The question addressed here is at which strain along [0001] under uniaxial stress the minimum direct gap of ZnBeS2 (R3m) comes to 3.06 eV, allowing a deviation of 0.01 eV. Calculations with LDA, run in GPAW, are used to answer it. The calculations start from crystal structures that had previously been relaxed with PBEsol. Runs can be carried out at 0, +0.5, +1 and +1.5 % and at no other settings.

At 0 %, the starting point, the calculation yields 3.10 eV. The search began at one end of the settings, where the result turned out too high. Only one direction was left open after that, and the following run, at +1 %, gave 3.02 eV. A straight line through the last two runs reaches the target at about +0.50 %. The nearest available setting is +0.5 %, and the run there gives 3.06 eV. That result lies close enough to the target of 3.06 eV, and no further runs were needed.